This section looks for one among 12 elemental crystals with a longitudinal speed of sound of 12.381 km/s, within 0.100 km/s. Candidates are calculated one at a time with PET-OMat-S in UPET. Earlier calculations give the volume per atom for every candidate. They are listed below.

```
candidate	structure	volume per atom (Å³)
Mo	bcc	15.789
Ag	hcp	17.851
Ni	I4/mmm	10.861
Be	hcp	7.837
V	bcc	13.435
Hf	fcc	22.396
Ag	fcc	17.861
Rb	hcp	91.183
Hf	P6/mmm	22.257
Au	hcp	17.976
Ca	fcc	42.052
Cu	fcc	11.782
```

The choice is guided by earlier results. For elemental crystals, those with a larger volume per atom mostly show a lower longitudinal speed of sound.

The search begins with Mo, which gives 6.243 km/s.

Since this is too low, Be is chosen next. Its volume per atom, 7.837 Å³, is smaller. It gives 12.313 km/s.

So this crystal meets the target of 12.381 km/s. The search stops.